## Identifying, among crystals of space group I4/m, a crystal of given elastic constant C13

The aim is to identify, among 13 crystals of space group I4/m, a crystal whose elastic constant C13 is 139 GPa within 5 GPa. Candidates are calculated sequentially with PET-OMAD-S, using UPET.

The table below lists the volume per atom of each candidate, taken from earlier calculations.

| candidate | volume per atom (Å³) |
|---|---|
| TiW4 | 15.62 |
| YAl4N5 | 9.70 |
| Ba2CaReS6 | 23.89 |
| Sr2MgWS6 | 21.42 |
| Ta4WC5 | 10.81 |
| Ba2CaMoO6 | 14.53 |
| Cs5Br4Cl | 45.32 |
| Nb4C5 | 11.77 |
| Nb4CN4 | 11.27 |
| Mg4Sc | 22.62 |
| Mg5TeS4 | 19.09 |
| Sr2MgWSe6 | 24.62 |
| Y4HfN5 | 13.53 |

Earlier results show that for crystals of space group I4/m the elastic constant C13 is mostly lower when the volume per atom is larger. The choice of candidates follows this trend.

1. Nb4C5 is calculated first. Its elastic constant C13 is 89 GPa.
2. As the result lies below the target, YAl4N5 is chosen next for its smaller volume per atom of 9.70 Å³. It yields 137 GPa.

This lies within the tolerance, which identifies this crystal as the one sought.